The question is which of 8 crystals that contain arsenic has a longitudinal speed of sound of 4.16 km/s, within 0.05 km/s. The longitudinal speed of sound is calculated for one candidate at a time with PBEsol in VASP. Values of mean atomic mass are known in advance for all candidates and are shown below.

| candidate | mean atomic mass (u) |
|---|---|
| In2CdSnAs3P (Cm) | 90 |
| AlGa4As5 (I-4) | 68 |
| In6As5N (P31m) | 90 |
| K2TaAsO6 (Fm-3m) | 43 |
| Ga2In2Sb3As (Pmm2) | 101 |
| Al4Sb2AsP (I-4) | 57 |
| GaAlAs2 (I-42d) | 62 |
| NiAs2 (Pa-3) | 70 |

Earlier results for crystals that contain arsenic indicate that those with a higher mean atomic mass mostly have a lower longitudinal speed of sound, and the choice was guided by this. A first calculation for GaAlAs2 yields 5.30 km/s. This is too high, so a crystal with a higher mean atomic mass is taken next: NiAs2, with a mean atomic mass of 70 u. It gives 5.41 km/s. Contrary to the rule of thumb, NiAs2 moved the result away from the target. Mean atomic mass alone does not decide the outcome, and the search goes on. As the result is above the target, In2CdSnAs3P was chosen next for its higher mean atomic mass (90 u). This gives 4.13 km/s. This crystal is thus the one that was sought, found after three runs.